Among 11 crystals of space group C2/m that contain oxygen, we search for a maximum zone-centre phonon frequency without LO shift of 801 cm⁻¹, with a tolerance of 10 cm⁻¹. The maximum zone-centre phonon frequency without LO shift is calculated for one candidate after another, with SevenNet-0 in SevenNet 0.13.0. Below is the mean nearest-neighbour distance of each candidate. These numbers are from earlier calculations.

| candidate | mean nearest-neighbour distance (Å) |
|---|---|
| Al4SiO8 | 1.780 |
| Ca2LuRuO6 | 2.074 |
| HfTi2TaO8 | 2.009 |
| Al4GeO8 | 1.812 |
| Al4SnO8 | 1.838 |
| Si2GePbO8 | 1.849 |
| ScInO3 | 2.070 |
| Sc2Sn2O7 | 1.991 |
| Hf2SiGeO8 | 1.879 |
| ZrHfO4 | 2.077 |
| HfTi2WO8 | 2.003 |

The choice was guided by earlier results for crystals of space group C2/m that contain oxygen. In that group, those with a larger mean nearest-neighbour distance mostly have a lower maximum zone-centre phonon frequency without LO shift.

1. We start with Al4SiO8. The result is 890 cm⁻¹.
2. That value is too high. We move to a larger mean nearest-neighbour distance and take Hf2SiGeO8, whose mean nearest-neighbour distance is 1.879 Å. The result is 804 cm⁻¹.

This is within the tolerance. So this crystal is the one, found after two runs.